Calculations with PBEsol in VASP serve to determine the biaxial strain in the (0001) plane at which ScAlIn2N4 (R3m) reaches a strain normal to the plane of 0.47 %, within 0.05 %. The accessible settings are limited to -1, -0.5, +0.5 and +1 %, and no intermediate values can be run.

A first run at +0.5 % yields -0.24 %. Because a crystal that is stretched in a plane usually gets thinner across it, a value that is too low indicates which side to search next. The choice is -0.5 %, giving 0.24 %.

Using a straight line through the last two runs, the estimate is about -0.98 %. The nearest setting, -1 %, yields 0.49 %. That result lies within the tolerance, so the search stops here after three runs.